## Picking a crystal by band gap among crystals that contain silicon

The goal is to find, among 11 crystals that contain silicon, a crystal whose band gap is 1.546 eV to within 0.090 eV. The band gap was computed with HSE06 in the unnamed plane-wave code, candidate by candidate. Before these calculations, the structures had been relaxed with LDA, which is another method.

The mean atomic mass is already known for every candidate:

```
candidate	mean atomic mass (u)
Si11Sn (R3)	35.64
Si2Ge3Sn (P3m1)	65.46
MgSiO3 (R-3)	20.08
Si7SnC8 (F-43m)	25.71
ZrSiGe2Se8 (C2/m)	74.69
ZrSiGe2Te8 (C2/m)	107.11
Si7Ge8Sn (F-43m)	56.02
Si3Ge (P2/m)	39.22
YNbSiGeS8 (I-4m2)	44.92
In2CdSiO6 (I4/m)	46.61
Ti3SiC4 (P-43m)	27.47
```

The earlier results for crystals that contain silicon point to a trend: a higher mean atomic mass mostly goes along with a smaller band gap. That's what guides the choice here.

The first candidate is Si7Ge8Sn, and its band gap comes out at 0.962 eV. That's below the target. Next is In2CdSiO6, whose mean atomic mass is lower at 46.61 u, and it gives 1.464 eV. It's within the tolerance, so this is the one. Total: two runs.